Locating the pressure at which ZrSnSeS3 (P3m1) reaches a target volume per atom

The target is a volume per atom of 21.3 Å³ for ZrSnSeS3 (P3m1), with a tolerance of 0.1 Å³. We vary the pressure and calculate each setting with PBE+D3(BJ) in GPAW. We can run the calculation at 0, 1.5, 3, 4.5 and 6 GPa, and at no other setting.

The first run, at 1.5 GPa, gives 22.0 Å³.

The result so far is too high, and pressure lowers the volume per atom. On that basis the search continues with 3 GPa, which returns 21.3 Å³. The result lies within the tolerance, which completes the search after two runs.